## Finding the biaxial strain in the (100) plane that gives TaNbSb2 (Imm2) a target in-plane stress

Using PET-OMAD-S in UPET, the biaxial strain in the (100) plane was adjusted from run to run to bring the in-plane stress of TaNbSb2 (Imm2) to 1.3 GPa, within 0.2 GPa. The available settings are limited to -1.6, -0.8, +0.8 and +1.6 %.

Starting at −1.6 %, the value obtained is −2.3 GPa. It is known that more stretching needs more tensile stress. As the value at this point was too low, +0.8 % was chosen next and returned 1.2 GPa. As this is close enough to the target of 1.3 GPa, no further runs were needed.